This part looks for a crystal among 12 crystals that contain carbon whose formation energy is −0.722 eV/atom, with a tolerance of 0.070 eV/atom. Candidates are calculated one after the other with PET-OMAD-S, using UPET.

Earlier calculations give the mean nearest-neighbour distance for every candidate, as shown in the following table.

| candidate | structure | mean nearest-neighbour distance (Å) |
|---|---|---|
| Ta2NbMoC4 | Cm | 2.18 |
| Ta2CN | Pmmm | 2.18 |
| Ti2Nb2CN3 | P4mm | 2.11 |
| SiC | C2/c | 1.77 |
| Hf2TaC3 | C2/m | 2.25 |
| Si2C | Cm | 1.86 |
| Nb3CN2 | Pmmn | 2.17 |
| Si6Ge2PbC5 | R3m | 2.03 |
| TiVC2 | P4/mmm | 2.10 |
| TaC | P6_3/mmc | 2.13 |
| ZrTaCN | P4/mmm | 2.24 |
| Cs2PtC2 | P-3m1 | 2.21 |

For crystals that contain carbon, previous calculations suggest that a larger mean nearest-neighbour distance usually goes together with a smaller value of the formation energy. The search made use of this trend.

The search starts with Si2C, which gives 0.184 eV/atom.

This is too high, so the next candidate has a larger mean nearest-neighbour distance: TiVC2, with 2.10 Å. It gives −0.735 eV/atom.

With this value inside the tolerance, this crystal is the one that was looked for.